To find the biaxial strain in the (110) plane at which the density of KLaSn2O6 (P4/mmm) comes to 6.113 g/cm³ within 0.006 g/cm³, we ran PET-OMat-S+D3(BJ) calculations in UPET 0.3.1. Runs were only possible at 0, +0.5, +1 and +1.5 %.

A first run was made at 0 % and gave 6.231 g/cm³. Because stretching a crystal usually lowers its density and the last result was too high, the next setting followed directly: +1 %. Its run gave 6.152 g/cm³.

Drawing a straight line through the last two results put the target near +1.49 %. The closest setting we could use was +1.5 %. It gave 6.112 g/cm³. This was within the tolerance, so the search ended after three runs.

The table below lists every run in the order it was carried out.

| strain (%) | density (g/cm³) |
|---|---|
| 0 | 6.231 |
| 1 | 6.152 |
| 1.5 | 6.112 |